### Selection of crystals of two elements with a given shear modulus

This section looks for a shear modulus of 28 GPa, to within 4 GPa, among 12 crystals of two elements. The shear modulus of each candidate is computed separately with r2SCAN in VASP. The mean nearest-neighbour distance of each candidate, known from earlier calculations, is listed below.

| candidate | structure | mean nearest-neighbour distance (Å) |
|---|---|---|
| PtW3 | Pm-3n | 2.58 |
| SiSn | wurtzite | 2.60 |
| Co3Au | Cu3Au type | 2.62 |
| Gd2O3 | P-4m2 | 2.30 |
| NbC | WC type | 2.27 |
| InS | rock salt | 2.82 |
| Sr3As2 | Immm | 3.11 |
| AlFe3 | Cu3Au type | 2.57 |
| SnO2 | P4_2/mnm | 2.06 |
| AlAg | R-3m | 2.79 |
| Mg2Ge | Pnma | 2.70 |
| InPd | CsCl type | 2.83 |

For crystals of two elements, earlier results indicate that the shear modulus is mostly lower where the mean nearest-neighbour distance is larger. The choice of candidates follows this.

Starting with InS, the result is 11 GPa. This is too low, so a crystal with a smaller mean nearest-neighbour distance is next: Mg2Ge, with a mean nearest-neighbour distance of 2.70 Å. It gives 29 GPa. This crystal satisfies the tolerance and is the one looked for, and the search concludes after two runs.